This part of the work searches over biaxial strain in the (0001) plane for Rb4PdPtC4 (P-3m1) until its maximum zone-centre phonon frequency without LO shift matches 1822.23 cm⁻¹ to within 0.70 cm⁻¹, using PBEsol calculations in VASP. Runs are only possible at -3, -1.5, 0, +1.5 and +3 %.

Starting from 0 %, we get 1825.04 cm⁻¹.
Since the value is too high and one run can't show the direction, we checked −1.5 % as well, which gives 1828.28 cm⁻¹.
From the last two points, a straight line hits the target at roughly +1.3 %. The closest setting on offer is +1.5 %, with a result of 1821.75 cm⁻¹.
With that inside the tolerance, we can stop. The search used three runs altogether.